### Screening of films with (11-20) faces that contain copper for a given work function

Candidates are taken from 14 films with (11-20) faces that contain copper and calculated one by one with the unnamed plane-wave code at the PBEsol level, until one has a work function within 0.030 eV of 4.475 eV.

The mean nearest-neighbour distance of each candidate is known from earlier calculations:

| candidate | crystal structure | film | mean nearest-neighbour distance (Å) |
|---|---|---|---|
| ThCu2(11-20) | P6/mmm | 10.8 Å | 2.64 |
| InCuO2(11-20) | P3m1 | 5.1 Å | 1.99 |
| Al3Cu4(11-20) | R-3m | 6.7 Å | 2.48 |
| CuAu2Sn3(11-20) | R-3c | 7.4 Å | 2.65 |
| AlNiCu(11-20) | P3m1 | 6.7 Å | 2.39 |
| Al2CuAg(11-20) | P-6m2 | 5.7 Å | 2.49 |
| CoCuAg(11-20) | P3m1 | 4.0 Å | 2.43 |
| Hf2CoCuGe2(11-20) | R3m | 6.2 Å | 2.44 |
| CuAuPdSn2(11-20) | P3m1 | 8.9 Å | 2.64 |
| Al4CuPt(11-20) | R-3m | 4.1 Å | 2.45 |
| CoCu2Ru(11-20) | P3m1 | 6.4 Å | 2.42 |
| CoNiCu4(11-20) | R-3m | 3.8 Å | 2.35 |
| MgZnCuO3(11-20) | P3m1 | 9.6 Å | 1.90 |
| CuSiAsS(11-20) | R3m | 5.6 Å | 2.21 |

The choice of the next candidate follows a trend seen in earlier results for films with (11-20) faces that contain copper: a larger mean nearest-neighbour distance mostly comes with a smaller work function. First calculated: CoNiCu4(11-20), with a work function of 4.756 eV. This is too high, so a crystal with a larger mean nearest-neighbour distance is next: Al2CuAg(11-20), with 2.49 Å. It gives 4.263 eV. Fitting a straight line to the last two points gives a mean nearest-neighbour distance of about 2.43 Å. CoCuAg(11-20), at 2.43 Å, is the nearest match left. It yields 4.485 eV. This crystal fits the search, which ends after three runs.